InGaZnO4 (R3m): uniaxial stress against strain along [1-100] under uniaxial stress

The task is to find the strain along [1-100] under uniaxial stress for which the uniaxial stress of InGaZnO4 (R3m) equals -1.15 GPa, allowing 0.20 GPa. Runs are done with PET-OMat-S in UPET. Calculations are limited to the settings -1.5, -0.75, +0.75 and +1.5 %.

Began at +1.5 % and got 2.22 GPa. As the value is too high and more stretching needs more tensile stress, the search moves to -0.75 %. This gives -1.14 GPa. Inside the tolerance, so search finished. Total: two runs.